### How the pressure controls the density of Y2InCu3O6 (C2/m)

The task is to find the pressure that brings the density of Y2InCu3O6 (C2/m) to 5.795 g/cm³, within 0.020 g/cm³. Each run is a calculation with PET-MAD-S 1.6+D3(BJ) in UPET 0.3.1. Calculations are available only at the following settings: 0, 4, 8 and 12 GPa.

The first setting is 4 GPa. It gives 5.658 g/cm³. So far the result is too low. It is known that pressure raises the density. The search therefore moves to 12 GPa. The value there is 5.949 g/cm³. A straight line through the last two runs reaches the target at about 7.8 GPa. The nearest available setting is 8 GPa. It gives 5.809 g/cm³. The result is close enough to 5.795 g/cm³. The search is complete after three runs.